This search looks for the biaxial strain in the (010) plane that brings the mean nearest-neighbour distance of TaNbO5 (Pmn2_1) to 1.893 Å within 0.002 Å, using UPET with PET-MAD-S 1.6+D3(BJ). The settings available for a run are -1.5, -0.75, 0, +0.75 and +1.5 %, and nothing in between.

At 0 %, the first calculation comes out at 1.873 Å. The current result is too low. It is known that stretching a crystal usually moves its atoms apart, so the search continues with +0.75 %. This gives 1.883 Å.

A straight line through the last two runs reaches the target at about +1.50 %. The nearest available setting is +1.5 %, which gives 1.894 Å. Since the value is within the tolerance, the workflow stops at this point.